Target for this search: a mean nearest-neighbour distance of 2.592 Å for TiPtGe (half-Heusler), within 0.001 Å, set by choosing the biaxial strain in the (001) plane. The runs are done with PBE in CP2K. We can run the calculations at -0.8, 0, +0.8 and +1.6 %, and at no other settings.

At 0 %, the first result is 2.597 Å. At present the value is too high. Physics tells us that stretching a crystal usually moves its atoms apart, so -0.8 % comes next. Its result is 2.592 Å. The search is complete after two runs, since the value meets the tolerance.